PET-MAD-S 1.6 calculations with UPET 0.3.1 locate the strain along [0001] under uniaxial stress giving Te (P3_221) a mean nearest-neighbour distance of 2.844 Å (tolerance 0.001 Å). Calculations are available only at 0, +1.2, +2.4 and +3.6 %.

Starting at 0 % gives 2.835 Å. With the value too low, the next step follows from physics: stretching a crystal usually moves its atoms apart. Hence +1.2 %, giving 2.840 Å. A straight line through the last two runs reaches the target at about +2.2 %. The nearest available setting, +2.4 %, gives 2.845 Å. With this result within tolerance, the search for 2.844 Å ends.